Problem: at which biaxial strain in the (0001) plane does the volume per atom of Ga2AsP (P3m1) reach 22.08 Å³, to within 0.10 Å³? We answer this with PBEsol calculations in VASP. Keep in mind that calculations are available only at 0, +1.5, +3 and +4.5 %, so the answer has to be one of these settings.

The first run, at 0 %, gives 21.34 Å³. So far the result is too low. Recall that stretching a crystal usually gives it more volume. Following that, we try +1.5 % next and obtain 21.84 Å³. Since the last step helped but did not reach the target, we push on to +3 % and get 22.35 Å³. We have run out of settings. The results for +1.5 % and +3 %, two neighbours in the list, bracket the target of 22.08 Å³, but each misses it by more than the tolerance allows. The nearer one is +1.5 % with 21.84 Å³. Linear interpolation between the two suggests a value of about +2.2 % would hit the target.